# Targeting a given defect formation energy within silicon vacancies in crystals that contain tin

Which of 10 silicon vacancies in crystals that contain tin has a defect formation energy of 2.60 eV within 0.50 eV? To answer this, the defect formation energy was calculated candidate by candidate using r2SCAN in the unnamed code.

The table below lists the maximum shift of a host atom of each candidate as known from earlier calculations.

| candidate | crystal structure | defect | max. shift of a host atom (Å) |
|---|---|---|---|
| CdSiSnO5 | C2/c | Si vacancy, cell of 47 atoms | 0.727 |
| Si6GeSn3C2 | P3 | Si vacancy (site 2 of 2), cell of 35 atoms | 0.441 |
| Si3GeSnC3 | P3m1 | Si vacancy (site 1 of 3), cell of 31 atoms | 0.282 |
| Si7Ge4Sn | Cm | Si vacancy (site 3 of 7), cell of 23 atoms | 0.767 |
| SiGeSn2 | P3m1 | Si vacancy (next to 1 Ge and 3 Sn), cell of 31 atoms | 0.621 |
| Si4Sn3 | R3m | Si vacancy (site 8 of 8), cell of 41 atoms | 2.077 |
| Si3SnO8 | Immm | Si vacancy (site 1 of 2), cell of 47 atoms | 0.259 |
| Si4Ge3SnC2 | Cm | Si vacancy (site 3 of 4), cell of 29 atoms | 0.363 |
| Si11Sn | R3 | Si vacancy (site 7 of 7), cell of 23 atoms | 0.129 |
| Si3SnC4 | P3m1 | Si vacancy (site 2 of 3), −1.5% biaxial strain in the (0001) plane, cell of 31 atoms | 0.363 |

Among silicon vacancies in crystals that contain tin, a larger maximum shift of a host atom has mostly gone with a lower defect formation energy in earlier results, and the selection was made accordingly.

The search starts with the Si vacancy in Si3SnC4, which gives 7.44 eV. Since the value exceeds the target, the Si vacancy in Si7Ge4Sn was taken next because of its larger maximum shift of a host atom of 0.767 Å. The result is 2.38 eV. With this result within the tolerance, the search is complete. It required two runs.